Reaching a target Fermi velocity for ZrAg (P4/nmm) by varying the strain along [110] under uniaxial stress

To find the strain along [110] under uniaxial stress for which the Fermi velocity of ZrAg (P4/nmm) equals 4.71 ×10⁵ m/s within 0.01 ×10⁵ m/s, we run a series of LDA (VWN) calculations in FLEUR. We used crystal structures relaxed earlier with PBEsol. The choice is restricted to the settings 0, +1.2, +2.4 and +3.6 %, since runs are possible at these values only.

We start at 0 %, which gives 4.79 ×10⁵ m/s.

With the first run already at an end of the range and its value too high, there was just one direction left to go. Moving that way to +1.2 % gave 4.71 ×10⁵ m/s.

Since this lies within the tolerance, no further runs are needed.